## Determination of the pressure at which NaIO4 (I4_1/a) attains a target minimum direct gap

The aim was to find the pressure for which the minimum direct gap of NaIO4 (I4_1/a) equals 2.052 eV to within 0.007 eV. To this end, PW91 calculations were run with GPAW 26.7.0. The calculations were based on structures relaxed in advance with PBE. Only the settings 0, 3, 6 and 12 GPa can be used for the runs.

At 12 GPa, a value of 2.015 eV was obtained in the first run. A value below the target was obtained in the first run, which used a setting at one end of the range. The search is therefore continued on the one remaining side, with 6 GPa. The result is 2.051 eV. This lies within the tolerance, and the search is ended.